**Following the band gap of ZrTiO4 (P-4m2) as the pressure changes, up to the target value**

For ZrTiO4 (P-4m2), where does the band gap hit 3.895 eV, to within 0.005 eV, as we vary the pressure? We find out with HSE06 in VASP 6.6.1. Before any of this, the structures had been relaxed with a different method, PBEsol. Now, runs can be done at 0, 3, 6 and 12 GPa, but not at any other setting.

We start at 0 GPa, which gives 3.886 eV. An extreme setting was tried first, and its value is too low. The search therefore moves to the remaining side, starting with 6 GPa, which yields 3.932 eV. So the target lies between the results at 0 GPa and 6 GPa, and the next run goes at 3 GPa, in between. It gives 3.909 eV. No available setting reaches the target. Between 0 GPa and 3 GPa, which are neighbours, the results straddle 3.895 eV without either landing within the tolerance. The closer result belongs to 0 GPa, at 3.886 eV, and if we draw a straight line between the two points, the target falls at about 1.2 GPa.

To keep track of everything, the table below collects every run described above, in the order it was made.

```
pressure (GPa)	band gap (eV)
0	3.886
6	3.932
3	3.909
```